At which pressure does the volume per atom of Ge5PbC2 (P3m1) reach 18.631 Å³, within 0.040 Å³? Calculations with GFN1-xTB in tblite 0.8.0 answer this question. Calculations can only be run at 0, 0.5, 1 and 1.5 GPa.

At 0 GPa, the first run gives 19.399 Å³. Because pressure lowers the volume per atom, a value that is too high calls for a move toward 0.5 GPa. The run there gives 18.900 Å³. Drawing a straight line through the last two results puts the target near 0.77 GPa, so the next run is at 1 GPa. It gives 18.765 Å³. The last two runs, joined by a straight line, point to about 1.50 GPa. Taking the nearest setting, 1.5 GPa, gives 18.658 Å³. Since the result falls within the tolerance of the target, the search ends.